Finding the share of Pb replaced by Ge that gives BaPb3 (R-3m) the wanted lattice parameter a

Here we search for the share of Pb replaced by Ge that gives BaPb3 (R-3m) a lattice parameter a of 7.0626 Å, within 0.0200 Å. Each run is a calculation with PBE in VASP. Only the settings 0, 66.7, 77.8 and 100 % can be used for the runs, so we have to pick from this list.

The first run, at 100 %, gives 6.8326 Å.
Here is what we know so far: the first run used the end of the range, and its value is too low. The remaining settings all lie on one side of it. Trying 66.7 % next, we get 7.0570 Å.
Good, that lies within the tolerance of the target value. The search ends here.